**Finding a crystal with a given formation energy among crystals of four elements**

Here is the question. Which of these 14 crystals of four elements has a formation energy of -1.0872 eV/atom, within 0.0600 eV/atom? We calculate the formation energy one candidate at a time, with PBE in VASP. The table below lists the mean nearest-neighbour distance for each candidate. These values come from earlier calculations.

| candidate | mean nearest-neighbour distance (Å) |
|---|---|
| NiRhBiAs (P3m1) | 2.57 |
| Co3Ru3WMo (P-6m2) | 2.60 |
| Al2B3P2N3 (Cm) | 1.72 |
| AlGa5Sb3P3 (P3m1) | 2.48 |
| Cd3Hg2SeS4 (R3m) | 2.59 |
| CoNi5Ir2Si8 (Pm) | 2.31 |
| Sc2CuGeN4 (P-6m2) | 2.03 |
| MgZn3SnO6 (R3m) | 2.02 |
| InCuSeS (P3m1) | 2.43 |
| YSc3In2N6 (Cm) | 2.26 |
| PtWSe2S2 (Imm2) | 2.43 |
| Sc2MnFeO6 (Fm-3m) | 2.01 |
| GdMgHgPt (F-43m) | 3.03 |
| VNiRu2Si2 (Pmc2_1) | 2.45 |

Earlier results for crystals of four elements show a trend. Those with a larger mean nearest-neighbour distance mostly have a higher formation energy. We use this to guide the choice.

Take InCuSeS first. It gives -0.3856 eV/atom. That is too high. So we want a crystal whose mean nearest-neighbour distance is smaller. We take Sc2MnFeO6, with a mean nearest-neighbour distance of 2.01 Å. It gives -1.9611 eV/atom. The last two results define a straight line. That line reaches the target near a mean nearest-neighbour distance of 2.24 Å. So we take YSc3In2N6, at 2.26 Å, and get -1.0995 eV/atom. That is close enough to the target. This crystal is the one, and it took three runs to find.